At which shear strain between [001] and [100] does the minimum optical phonon frequency of TiTaC2 (Pmmn) reach 119.59 cm⁻¹, within 0.50 cm⁻¹? This section answers the question with r2SCAN calculations in the unnamed plane-wave code. Keep in mind that the settings are fixed in advance. Only 0, +1.5, +3 and +4.5 % can be used.

We start at +4.5 %. This gives 111.33 cm⁻¹. The first run was made at an extreme setting, and the result was below the target. This leaves settings on one side only. We therefore try +3 % next and obtain 115.87 cm⁻¹. Following a straight line through the last two points, the target should lie near +1.8 %. So the next run is at +1.5 %, the closest setting, and gives 119.94 cm⁻¹. This is within the tolerance, so the search ends after three runs.